The search ran over 12 crystals that contain niobium, looking for a density of 11.21 g/cm³ within 0.20 g/cm³. Candidates were calculated one after another with SevenNet-0 in SevenNet. We already had the mean atomic mass for each candidate, as the table below shows.

| candidate | mean atomic mass (u) |
|---|---|
| RbLaTiNbO6 (F-43m) | 46.11 |
| Y2TaNbO8 (P-4m2) | 48.30 |
| RbLiNb2O6 (R32) | 37.42 |
| Nb2Al5Cu2Rh5 (P4mm) | 68.74 |
| ZrNbN2 (Pmma) | 53.04 |
| CaZrNbPbO6 (F-43m) | 52.74 |
| NbBi (I4_1md) | 150.94 |
| Nb3Pt (Pm-3n) | 118.45 |
| NbAlO4 (Cmmm) | 30.65 |
| Ta2NbVN4 (Amm2) | 70.22 |
| ZrNbPb2O6 (Fm-3m) | 69.45 |
| NbNiSi (half-Heusler) | 59.89 |

Among crystals that contain niobium, earlier results showed a higher mean atomic mass mostly going with a higher density, and that guided which candidate we picked.

The search began with Nb2Al5Cu2Rh5, at 8.12 g/cm³. To bring the value up, the next pick had a higher mean atomic mass. It was Nb3Pt, whose mean atomic mass was 118.45 u, and the result was 11.15 g/cm³. So this crystal was the one, and the search ended.